**A crystal with a chosen density among crystals that contain zinc**

Among 11 crystals that contain zinc, one with a density of 4.1 g/cm³ is sought. The tolerance is 0.1 g/cm³. Candidates are calculated one after the other with rVV10 in the unnamed plane-wave code. For all candidates, the mean atomic mass is known in advance. The values follow.

| candidate | mean atomic mass (u) |
|---|---|
| ZnPbTe2 (P3m1) | 132 |
| ZnGeSe3 (R-3) | 75 |
| ZnSn3O4 (Pmm2) | 61 |
| ZnGeSn2O4 (P4/nmm) | 55 |
| HfZnGe2O5 (P3m1) | 52 |
| ZnPbSe2 (P-6m2) | 108 |
| TiZnTe4 (P2/m) | 104 |
| CsLiZnF4 (P4/mmm) | 40 |
| ZnH10C10Br4N2 (P2_1/c) | 20 |
| ZnI2 (P4_2/nmc) | 106 |
| ZnSnS2 (P-6m2) | 62 |

The candidates are crystals that contain zinc. For such crystals that contain zinc, earlier results link a higher mean atomic mass with a higher density in most cases. The choice relies on this link. A first calculation for ZnPbTe2 gives 5.9 g/cm³. Too high. The next pick is ZnGeSe3, whose mean atomic mass is lower, at 75 u. The result is 5.3 g/cm³. This lies above the target. The search moves to a lower mean atomic mass. The candidate is CsLiZnF4 (40 u), and it gives 4.1 g/cm³. This crystal is the one sought. The search ends.